At what biaxial strain in the (0001) plane does MoP (WC type) reach a density of 7.303 g/cm³, to within 0.008 g/cm³? Calculations with PET-MAD-S 1.6 in UPET answer this. The set of possible runs is fixed: -1.5, -1, -0.5 and 0 %.

We start at -1 %, which gives 7.410 g/cm³.

As stretching a crystal usually lowers its density, and the result so far is too high, 0 % is tried next. It yields 7.307 g/cm³.

This meets the target of 7.303 g/cm³ within the tolerance, so no further runs are needed.